At what biaxial strain in the (110) plane does BaSrHfTiO6 (I-4) arrive at a volume per atom of 13.53 Å³, give or take 0.04 Å³? The search below answers this with PBEsol calculations in GPAW 26.7.0. Because runs can only be performed at -2, -1, 0, +1 and +2 %, the question comes down to choosing among these settings.

Starting at 0 %, the calculation returns 13.15 Å³.

It is known that stretching a crystal usually gives it more volume. Since the value found so far is too low, the search shifts accordingly to +2 %, where the result is 13.51 Å³. That is within the tolerance, so the search ends there, after two runs.